For AlGa3In2As6 (C2), the question is which share of As replaced by P brings the band gap to 0.666 eV within 0.040 eV. Calculations with rSCAN in GPAW were used to find out. The geometries come from an earlier relaxation with PBE. For this part of the report, the only settings that could be modelled were 0, 16.7, 50, 83.3 and 100 %.

I started at 83.3 %, which gives 1.569 eV. Since this is too high and a single run gives no direction, a second run followed at 50 %, giving 1.171 eV. The last two runs, joined by a straight line, point to about 8 %. At 0 %, the closest setting to that, the value is 0.558 eV. Since the target falls between the values at 0 % and 50 %, I tried 16.7 %, which lies between them, and it gives 0.742 eV. Although 0.666 eV falls between the results for the adjacent settings 0 % and 16.7 %, neither result is within the tolerance, so no suitable setting was found. The best available is 16.7 %, which gives 0.742 eV. A linear estimate between the two places the target at about 10 %.